The question addressed here is the strain along [110] under uniaxial stress needed for the volume per atom of Ba2CdN2 (I4/mmm) to reach 23.446 Å³ within 0.010 Å³. It is answered by PBEsol calculations run in VASP 6.6.1. Calculations are available only at -0.5, 0, +0.5 and +1 %.

A first calculation at 0 % yields 23.296 Å³. So far the value is too low. It is known that stretching a crystal usually gives it more volume. The next run accordingly used +0.5 % and obtained 23.371 Å³. A linear estimate from the last two runs places the target near +1.00 %. The closest setting that can be used is +1 %, and it yields 23.445 Å³. This satisfies the tolerance around the target 23.446 Å³, and the search concludes after three runs.